Problem: find the biaxial strain in the (0001) plane for which the mean nearest-neighbour distance of Hf5CN4 (R-3m) equals 2.2643 Å within a tolerance of 0.0010 Å. Calculations use SevenNet-0 in SevenNet 0.13.0. Consider only -1.5, -0.75, 0, +0.75 and +1.5 %, since runs at any other setting are not possible here.

Start with +0.75 %. The result is 2.2699 Å.

With the value too high, the next setting is chosen on the side indicated by the fact that stretching a crystal usually moves its atoms apart. This is −0.75 %, and the result is 2.2594 Å.

From the last two runs, a linear estimate gives −0.05 %. The run at the nearest setting, 0 %, yields 2.2645 Å.

This lies within the tolerance, and the search ends.